Among 11 crystals that contain magnesium, a crystal is sought whose formation energy equals -2.715 eV/atom to within 0.100 eV/atom. Candidates are calculated one after the other with PBEsol in VASP. Values of the volume per atom, known from earlier calculations, are tabulated below for all candidates.

| candidate | structure | volume per atom (Å³) |
|---|---|---|
| MgHg3Se2S2 | Amm2 | 26.5 |
| SrMg2As2 | P-3m1 | 24.6 |
| Mg2Hg2Ge3PbAs8 | C2 | 26.0 |
| MgCoO2 | P3m1 | 11.5 |
| MgZn2O3 | Cmc2_1 | 11.9 |
| Mg2Zn3CdO6 | Cm | 12.5 |
| BaLi4MgSi2 | Pmm2 | 20.5 |
| CaMg3O4 | Pm-3m | 10.6 |
| Mg3Cd2O5 | R-3m | 10.8 |
| SrMgTi2O6 | I-42m | 10.9 |
| MgSnS2 | P4/mmm | 20.9 |

Among crystals that contain magnesium, a larger volume per atom has mostly gone with a higher formation energy in earlier results, and the search makes use of this.

The search begins with BaLi4MgSi2, which gives -0.208 eV/atom. Since the value is too high, a candidate with a smaller volume per atom follows, namely Mg3Cd2O5 with 10.8 Å³. The calculation gives -2.077 eV/atom. With the value too high, CaMg3O4 is chosen next for its smaller volume per atom of 10.6 Å³. Its result is -2.748 eV/atom. The target is reached with CaMg3O4, whose calculated value is -2.748 eV/atom, after three runs.